## Choosing from crystals of space group P4/mbm on the basis of effective electron mass

The 10 crystals of space group P4/mbm considered here are calculated one at a time with PBE in VASP 6.6.1, until one gives an effective electron mass of 0.528 mₑ within 0.010 mₑ. The minimum direct gap of each candidate is known from earlier calculations and is listed below.

| candidate | minimum direct gap (eV) |
|---|---|
| Li2HCl | 3.09 |
| RbTlF4 | 2.76 |
| KSrCl3 | 4.73 |
| KSrBr3 | 3.97 |
| KSrI3 | 3.46 |
| CsPbI3 | 1.59 |
| Na2HCl | 3.34 |
| SrSnO3 | 1.90 |
| CsGeI3 | 0.63 |
| RbBF4 | 6.01 |

Among crystals of space group P4/mbm, a larger minimum direct gap has mostly gone with a larger effective electron mass in earlier results, and the choice is guided by this.

The first calculation, for SrSnO3, yields 0.268 mₑ.

With the result below the target, KSrCl3 follows, having a minimum direct gap of 4.73 eV, which is larger. Its result is 0.464 mₑ.

A linear estimate from the last two results places the target near a minimum direct gap of 5.65 eV. The closest remaining candidate is RbBF4, at 6.01 eV, which yields 0.527 mₑ.

As the value meets the target of 0.528 mₑ within the tolerance, the search ends with this crystal.